For TiCrAlC (P-3m1), the biaxial strain in the (0001) plane is sought at which the volume per atom amounts to 11.91 Å³, with a tolerance of 0.03 Å³. Calculations with WC in SIESTA 5.4.2 serve to find it. The settings open to calculation are restricted to -2, -1, 0, +1 and +2 %.

The starting point is +1 %, for which 12.42 Å³ is found. The value obtained so far is too high. Since stretching a crystal usually gives it more volume, the next run is made at 0 %, which gives 12.25 Å³. A straight line through the last two runs reaches the target at about -2.0 %. The nearest available setting is -2 %, which gives 11.93 Å³. With this result the target of 11.91 Å³ is reached within the tolerance, and the search is ended.